The task for WMoS4 (single layer) is to find the biaxial strain in its plane that brings its minimum direct gap to 1.636 eV, within 0.010 eV, using PBE calculations in VASP. We can run at -1, -0.5, 0, +0.5 and +1 %, with nothing in between.

A first run is made at 0 % and gives 1.714 eV.

The value lies above the target. Since one run cannot tell which direction helps, a second is made at -0.5 %, with 1.772 eV.

Drawing a straight line through the two latest results puts the target at about +0.67 %, so +0.5 % is used as the nearest available setting. Result: 1.657 eV.

That step went the right way but not far enough, so the next run goes further, to +1 %. It gives 1.605 eV.

Between the neighbouring settings +0.5 % and +1 % the result passes 1.636 eV, but neither run lands within tolerance. Best available is +0.5 % (1.657 eV). Interpolating linearly gives about +0.70 %.